For W (bcc) I look for the share of W replaced by Au that brings the mean nearest-neighbour distance to 2.8761 Å within 0.0060 Å. The runs are PBE calculations done in GPAW. Only the settings 0, 25, 50, 75 and 100 % are open to calculation.

At 75 % the result is 2.8303 Å. This lies too low, but from one point I cannot tell which way the setting should move. A second run at 25 % gives 2.7839 Å. The direction was wrong. At 100 %, on the opposite side, the result is 2.8746 Å. This meets the target of 2.8761 Å within the tolerance, so no further run is needed.